Using Quantum ESPRESSO at the PBEsol level, I search for the pressure that brings the volume per atom of GaAs (NiAs type) to 17.158 Å³, with a tolerance of 0.100 Å³. Only the settings 0, 4, 8 and 12 GPa could be computed, so the answer has to be chosen from among them.

At 0 GPa, the first calculation yields 18.921 Å³. At this point my result was too high. It is known that pressure lowers the volume per atom, so the next setting I chose was 4 GPa, and it yielded 18.074 Å³.

From a linear estimate based on the last two runs, I expect the target near 8.3 GPa. I run the closest available setting, 8 GPa, and obtain 17.395 Å³. The change was in the right direction yet too small. I move further, to 12 GPa, and obtain 16.841 Å³. No setting met the target. The target of 17.158 Å³ lies between the results for 8 GPa and 12 GPa, which are neighbouring settings, but neither result is within the tolerance. The closest is 8 GPa, with 17.395 Å³. A linear interpolation between the two suggests the target would be reached at about 9.7 GPa.